# Search among crystals of three elements for a target effective hole mass

This report covers a search among 12 crystals of three elements for an effective hole mass of 1.7 mₑ within 0.1 mₑ. Each candidate is calculated separately with r2SCAN in the unnamed code. The geometries were taken from a previous relaxation with PBEsol.

Table of minimum direct gaps for all candidates, taken from earlier calculations:

| candidate | structure | minimum direct gap (eV) |
|---|---|---|
| SnSiO4 | P2 | 2.84 |
| SnCS4 | C2/m | 1.15 |
| SiGe3O8 | C2 | 4.45 |
| Lu4Y2O9 | R3 | 4.87 |
| CdPb6Se7 | R-3m | 0.62 |
| ZnCdSe2 | P3m1 | 1.25 |
| GaAlP2 | Pmc2_1 | 1.93 |
| Zn2TeSe | P2 | 1.06 |
| Ga5InP6 | Cm | 1.85 |
| GaBiO3 | C2/m | 2.38 |
| Ge2CO6 | C2 | 4.50 |
| MgPb6Se7 | R-3m | 0.61 |

For crystals of three elements, earlier results link a larger minimum direct gap to a mostly larger effective hole mass. The next candidate is chosen on that basis.

ZnCdSe2 is calculated first and gives 0.4 mₑ. The value falls short of the target. Next is GaBiO3, which has a larger minimum direct gap (2.38 eV). Result: 1.8 mₑ. This is the crystal that was looked for, and the search ends.